For W2Mo (Fmmm), we search for the strain along [100] under uniaxial stress that gives a mean nearest-neighbour distance of 2.740 Å, within 0.001 Å, using PBE as implemented in CP2K 2026.2. We compute this quantity only at -3, -1.5, 0, +1.5 and +3 %.

At +1.5 %, the calculation yields 2.751 Å. So far the value is too high. The known trend that stretching a crystal usually moves its atoms apart points toward -1.5 %, and the run there produces 2.739 Å. This run satisfies the tolerance and completes the search.